Here is how I found the biaxial strain in the (001) plane at which AlHO2 (Pmn2_1) has a band gap of 4.995 eV, to within 0.050 eV. All runs were done with PBE in CP2K 2026.2. The settings open to us are -1.5, 0, +1.5 and +3 %, and no other values can be run.

My starting point was 0 %, and the result there was 5.736 eV. It was too high, and without a second point I had no idea which way to go, so I ran +1.5 % as well, giving 5.372 eV.

On a straight line through the previous two points the target falls at about +3.1 %. Taking the nearest setting, +3 %, gave 5.017 eV. Since this lies within the tolerance, the search was complete after three runs.